# Screening crystals that contain selenium for a target minimum direct gap

Goal: find which of 8 crystals that contain selenium has a minimum direct gap of 3.005 eV, within 0.090 eV. We calculate the minimum direct gap one candidate at a time with RPBE in Elk. The structures come from an earlier relaxation with PBE, a different method from the one used here. Each candidate comes with a known mean atomic mass, as follows:

```
candidate  structure  mean atomic mass (u)
Sr2PtSeO6       I4/m                  54.5
ZnSe        wurtzite                  72.2
Zn2SeS         P-4m2                  60.4
MgSe        wurtzite                  51.6
Mg2SeS         P-4m2                  39.9
ZrHfSe4        P-4m2                  97.6
CdSe        wurtzite                  95.7
Pb2SeS          R-3m                 131.4
```

Earlier results for crystals that contain selenium show that those with a higher mean atomic mass mostly have a smaller minimum direct gap. This guides the choice of candidates.

Zn2SeS goes first, with a minimum direct gap of 1.647 eV. We need a higher value and turn to Mg2SeS, with a lower mean atomic mass of 39.9 u. It returns 2.953 eV. Target reached: Mg2SeS gives 2.953 eV, after two runs.